The search described here concerns the strain along [11-20] under uniaxial stress at which the volume per atom of In2Te3 (R-3m) attains 31.152 Å³, allowing a deviation of 0.020 Å³. It relies on calculations with r2SCAN+D3(BJ), run in the unnamed code. Calculations can be performed only at the following settings: 0, +1.5, +3 and +4.5 %.

The starting point is +1.5 %, which gives 31.032 Å³.

The result so far is too low. The relation that stretching a crystal usually gives it more volume determines the side on which the search continues, and the calculation at +4.5 % yields 31.261 Å³.

A straight line through the last two runs reaches the target at about +3.1 %. The nearest available setting is +3 %, which gives 31.159 Å³.

This agrees with the target within the tolerance, so no further calculation is required.